Search over biaxial strain in the (001) plane for TaGa3 (I4/mmm). Goal: density = 10.140 g/cm³ within 0.030 g/cm³. Runs: PBEsol, VASP. Runs are available only at -1.2, 0, +1.2 and +2.4 %.

Initial setting 0 %, result 10.519 g/cm³. Because stretching a crystal usually lowers its density, a value that is too high calls for a step toward +1.2 %. Run at +1.2 %: 10.333 g/cm³.

Estimate by straight line: +2.4 %. Next run at +2.4 %: 10.156 g/cm³. That meets the tolerance. No further runs needed.